Progress on finding a wanted density among crystals that contain oxygen

Among 10 crystals that contain oxygen, we look for a density of 3.128 g/cm³ within 0.100 g/cm³, running PBE+D3 calculations in CP2K for one candidate at a time. Each candidate comes with a known mean atomic mass, listed below.

| candidate | structure | mean atomic mass (u) |
|---|---|---|
| Si2N2O | Cmc2_1 | 20.0 |
| Ba2In2HgO6 | R-3m | 72.8 |
| AlGa2InO6 | R3 | 37.7 |
| BaGeSO2 | P4/mmm | 54.8 |
| SiGe2SnO8 | Pmmm | 35.0 |
| Bi2TeO2 | I4/mmm | 115.5 |
| AlCuO2 | R-3m | 30.6 |
| Li3ClO | Pm-3m | 14.5 |
| Mg3ZnO4 | Pm-3m | 25.3 |
| Mg3Zn4O7 | R3m | 31.9 |

The choice follows a trend from earlier results for crystals that contain oxygen: where the mean atomic mass is higher, the density is mostly higher. First we calculate AlCuO2 and obtain 5.047 g/cm³. Too high. We therefore turn to Li3ClO, whose mean atomic mass is lower at 14.5 u, and obtain 2.130 g/cm³. A linear estimate from the last two results suggests a mean atomic mass of roughly 20.0 u. The closest remaining candidate is Si2N2O, with 20.0 u, whose calculation yielded 2.781 g/cm³. To bring the value up, we take Mg3ZnO4, a crystal with a higher mean atomic mass of 25.3 u. The result is 4.316 g/cm³. With four runs complete, we find no crystal that meets the goal of 3.128 g/cm³. The data and the guiding rule call for a mean atomic mass from 20.0 u to 25.3 u, and no untried candidate lies in that window. The closest we get is 2.781 g/cm³, for Si2N2O.